Calculations with r2SCAN in GPAW are carried out on 16 films that contain gallium, one at a time, to find one with a band gap of 0.45 eV, within 0.07 eV.

The following table gives the mean nearest-neighbour distance of each candidate, taken from previous calculations.

```
candidate        crystal structure    film  mean nearest-neighbour distance (Å)
LiGaSe2(110)                 I-42d   4.2 Å                                 2.47
AlGaSbAs(11-20)               P3m1   8.4 Å                                 2.48
GaB2As3(100)                  Imm2   3.6 Å                                 2.06
Ga2InSbAs2(100)               Imm2   6.3 Å                                 2.52
GaAlAs2(11-20)                P3m1  16.0 Å                                 2.44
Ga2BAs3(11-20)                P3m1   5.8 Å                                 2.25
Ga2Cu(001)                  P4/mmm  17.3 Å                                 2.57
Ga2SeS(110)                 Pmn2_1  10.4 Å                                 2.34
AlGa2As3(010)                 Imm2  18.1 Å                                 2.45
LaGa3Cu(100)                  I4mm   4.2 Å                                 2.62
Ga3AlAs4(11-20)               P3m1  10.0 Å                                 2.43
GaInAs2(11-20)                 R3m   6.2 Å                                 2.49
Ga2GeS(110)                  I-42d  15.8 Å                                 2.41
GaP(110)               zinc blende   7.8 Å                                 2.34
Ga2AsP(11-20)                  R3m   8.0 Å                                 2.37
AlGaS3(001)                   C2/m  13.5 Å                                 2.27
```

Earlier results for films that contain gallium show that those with a larger mean nearest-neighbour distance mostly have a smaller band gap. This relation is used to guide the choice of candidates.

The first calculation is carried out for AlGaS3(001) and yields a band gap of 1.80 eV.

The target has been exceeded, which calls for a larger mean nearest-neighbour distance. The next candidate is GaInAs2(11-20), with 2.49 Å, and the result is 0.65 eV.

From the last two results, a linear estimate indicates a mean nearest-neighbour distance of approximately 2.53 Å. The next candidate is therefore Ga2InSbAs2(100) (2.52 Å), with the result 0.47 eV.

The value agrees with the target of 0.45 eV within the tolerance, so this crystal is the one being looked for.